Progress on a search of crystals of space group R3m that contain sulfur by band gap

Among 9 crystals of space group R3m that contain sulfur, we want one with a band gap of 0.691 eV, accepting a deviation of up to 0.030 eV. The candidates are run one by one with rev-vdW-DF2 in CP2K 2026.2. The crystal structures were relaxed beforehand with PBEsol, a different method from the one used for these values.

The candidates and their known mean atomic mass are listed in the table.

| candidate | mean atomic mass (u) |
|---|---|
| ZnHgSeS | 94.3 |
| Zn5Hg2Te6S | 109.0 |
| Zn3Hg2S5 | 75.8 |
| Cd2SeS | 84.0 |
| ZnCdSeS | 72.2 |
| Zn5Cd2Te6S | 96.4 |
| Zn3CdHgS5 | 66.9 |
| MgZnSeS | 50.2 |
| Mg2Zn5Te6S | 83.8 |

For crystals of space group R3m that contain sulfur, previous results suggest that the mean atomic mass and the band gap tend to move in opposite directions: a higher mean atomic mass mostly means a smaller band gap. The search makes use of this.

A first run for Zn3Hg2S5 yields 0.308 eV.

The result is below the target, which points to a crystal with a lower mean atomic mass. Next is Zn3CdHgS5 (66.9 u), giving 0.717 eV.

The result lies close enough to 0.691 eV, which makes this crystal the one we wanted. The search ended after two runs.